## Which of the point defects in crystals that contain niobium reaches the wanted substitution energy?

This report follows a search among 11 point defects in crystals that contain niobium. The target is a substitution energy of 6.13 eV within 0.10 eV, and we calculate each candidate with PBE in VASP 6.6.1. Earlier calculations provide the change in volume per atom of each candidate, listed below.

| candidate | crystal structure | defect | change in volume (%) |
|---|---|---|---|
| Ta2NbSi6 | C222 | V-doped, cell of 36 atoms | -0.968 |
| NbMnO4 | Cmmm | Ti-doped, cell of 24 atoms | -1.541 |
| HfNbCN | R3m | Bi-doped, cell of 28 atoms | 3.655 |
| TaNbN2 | P-6m2 | Zr-doped, cell of 36 atoms | 0.674 |
| Nb2W3C2N3 | P-6m2 | P-doped, cell of 40 atoms | 2.091 |
| NbFeSb | half-Heusler | Zr-doped, cell of 24 atoms | 1.073 |
| NbAlWC | P-6m2 | N-doped, cell of 32 atoms | -0.318 |
| Nb | bcc | Ta-doped, cell of 32 atoms | 0.038 |
| TaNbAl6 | P4/mmm | Fe-doped, cell of 32 atoms | -0.279 |
| Nb2GaC | P6_3/mmc | P-doped, cell of 32 atoms | 2.675 |
| NbNiSi | half-Heusler | Ti-doped, cell of 24 atoms | -0.688 |

Among point defects in crystals that contain niobium, a larger change in volume per atom mostly goes with a higher substitution energy, according to earlier results. The search uses this to pick candidates. We start with P-doped Nb2GaC, which gives 1.47 eV. The result is too low, so we move to a crystal with a larger change in volume per atom: Bi-doped HfNbCN, with 3.655 %. It gives 6.20 eV. This is the crystal in question, and the search ends after two runs.